Problem: find the pressure for which the Fermi velocity of PtSe2 (CdI2 type) equals 4.882 ×10⁵ m/s within a tolerance of 0.010 ×10⁵ m/s. Calculations use LDA in VASP 6.6.1. Consider only 0, 0.5, 1, 1.5 and 2 GPa, since runs at any other setting are not possible here.

Start with 0 GPa. The result is 4.750 ×10⁵ m/s. At the outermost setting the value is too low. The remaining candidates all lie on one side, and the next is 0.5 GPa. This run gives 4.819 ×10⁵ m/s. The line through the two most recent results meets the target at roughly 0.96 GPa. Rounded to an available setting, this is 1 GPa, giving 4.883 ×10⁵ m/s. Since this agrees with the target 4.882 ×10⁵ m/s within the tolerance, the search stops here.